## Adjusting the biaxial strain in the (001) plane to set the density of Ba2LaNbO6 (C2/m)

We sought the biaxial strain in the (001) plane at which the density of Ba2LaNbO6 (C2/m) reaches 6.355 g/cm³, within 0.010 g/cm³, using PET-OMAD-S calculations in UPET. Runs can be carried out only at -3.6, -2.4, -1.2 and 0 %, with no intermediate settings.

At 0 %, the initial run returns 6.220 g/cm³. So far the value is too low. It is known that stretching a crystal usually lowers its density, and the search therefore continues with -2.4 %, for which we obtain 6.353 g/cm³. With this result inside the tolerance, the search stops, having taken two runs in total.